Goal: a minimum direct gap of 1.69 eV, within 0.05 eV, among 8 crystals that contain selenium. Candidates are calculated singly with PBE in Quantum ESPRESSO. Known values of the mean atomic mass for the candidates are listed here.

```
candidate             mean atomic mass (u)
Mg2Zn2Te3Se (Pmm2)                    80.1
AlH3Se3 (P2_12_12_1)                  38.1
BaCaSeO (P4/mmm)                      68.1
SnPb4Se3S2 (R-3m)                    124.9
Pb6Se5S (Cm)                         139.2
RbYSeO (Pmm2)                         67.3
SiSnSe4 (I-4)                         77.1
Cd5TeSeS3 (Imm2)                      86.5
```

For crystals that contain selenium, earlier results link mean atomic mass and minimum direct gap: where the mean atomic mass is higher, the minimum direct gap is mostly smaller. This trend guides the choice.

1. We start with Cd5TeSeS3 and obtain 0.43 eV.
2. The value falls short of the target. A crystal with a lower mean atomic mass is next, AlH3Se3 with 38.1 u, and it gives 1.69 eV.

That meets the tolerance. The search ends here after two runs.